Target: a mean nearest-neighbour distance of 2.4222 Å, within 0.0100 Å. Candidates: 15 crystals of space group Imm2 that contain nickel. Method: PET-OMat-S in UPET 0.3.1, one candidate per run. Candidates and their known mean atomic masses:

| candidate | mean atomic mass (u) |
|---|---|
| VNiPt | 101.57 |
| Al3CoNi | 39.71 |
| Hf2CoNi2Si4 | 71.74 |
| AlNiCu | 49.74 |
| NiIrRuSi6 | 57.83 |
| CoNiRuSi6 | 43.02 |
| Fe2CoNi | 57.33 |
| NbNiPt | 115.56 |
| CoNiPt | 104.24 |
| Mn3FeNiPd3 | 74.83 |
| Al2NiCu | 44.05 |
| CoNiPdSi6 | 43.62 |
| Li3Co4Ni2Ge3 | 49.32 |
| LaSmNi2Rh2 | 102.08 |
| Al6Co2NiPtRh2 | 61.61 |

Among crystals of space group Imm2 that contain nickel, a higher mean atomic mass has mostly been found together with a larger mean nearest-neighbour distance in earlier results. This trend is used to select candidates.

Fe2CoNi is calculated first and gives 2.4823 Å. Since the value is above the target, Al2NiCu is chosen next for its lower mean atomic mass of 44.05 u. It yields 2.5041 Å. Al2NiCu moved the result away from the target. The mean atomic mass is evidently an incomplete guide, and the search continues. Since the value is above the target, Al3CoNi is chosen next for its lower mean atomic mass of 39.71 u. It yields 2.4271 Å. This meets the target of 2.4222 Å, so the search ends with this crystal after three runs.